# Finding the biaxial strain in the (100) plane that gives Hf2TiCrN4 (Pmm2) its target in-plane stress

This memo tracks a search: for Hf2TiCrN4 (Pmm2), what biaxial strain in the (100) plane brings the in-plane stress to -5.11 GPa within 0.90 GPa? Each run uses PBEsol in VASP. Keep in mind that the calculations can only be done at -1.6, -0.8, +0.8 and +1.6 %.

First up is -1.6 %, giving -9.47 GPa.
So far the result is too low. We know that more stretching needs more tensile stress, so that points to -0.8 % as the next setting. It gives -4.62 GPa.
Good enough: it is inside the tolerance band around -5.11 GPa, so no further runs are needed.